The target is a minimum direct gap of 1.27 eV for Ge2PBr (single layer), within 0.01 eV, and the setting to be found is the biaxial strain in its plane. All runs use PBEsol in Quantum ESPRESSO 7.5. The crystal structures had been relaxed with PBE before these calculations were run. The available settings are limited to -2.4, -1.2, 0, +1.2 and +2.4 %, and no runs are possible between or beyond them.

The first run, at 0 %, gives 1.24 eV. That is below the target, but one point does not tell which way to go. A run at -1.2 % gives 1.27 eV. That result is close enough to 1.27 eV, and the search stops.